A value of the pressure is looked for at which the band gap of ZnS (zinc blende) lies within 0.010 eV of 2.343 eV. The calculations are done in VASP 6.6.1 with PBEsol. For this question, the settings at which runs can be carried out are 0, 1.5, 3, 4.5 and 6 GPa, and no others.

A value of 2.087 eV is found in the first run, which is made at 0 GPa.
The search was started at an extreme setting, and the result came out too low. Only one direction is left open. With 1.5 GPa, the next run yields 2.166 eV.
If a straight line is drawn through the last two results, the target is reached at about 4.9 GPa. The run is made at the nearest available setting, 4.5 GPa, and gives 2.312 eV.
The direction of the last step was correct, but a larger change is needed. The calculation is therefore repeated at 6 GPa, and 2.378 eV is found.
The search ends here without success. Between 4.5 GPa and 6 GPa there is no further setting, and the target of 2.343 eV is passed somewhere between their results, yet both lie outside the tolerance. 4.5 GPa gives the nearest value, 2.312 eV. Interpolating linearly, about 5.2 GPa would be needed.